We search for the biaxial strain in the (100) plane that brings the in-plane stress of BaZrFe4P4 (C2/m) to 3.60 GPa within 0.30 GPa, using PET-OMat-S in UPET. We can run calculations only at -1.6, -0.8, +0.8 and +1.6 %.

At -1.6 %, the first run yields -2.86 GPa.

The current result is too low, and more stretching needs more tensile stress. The search therefore tries -0.8 % next and obtains -1.48 GPa.

From the last two runs, a linear estimate gives about +2.14 %. The closest setting is +1.6 %, and it gives 3.53 GPa.

This is close enough to 3.60 GPa to meet the tolerance, so no further runs follow.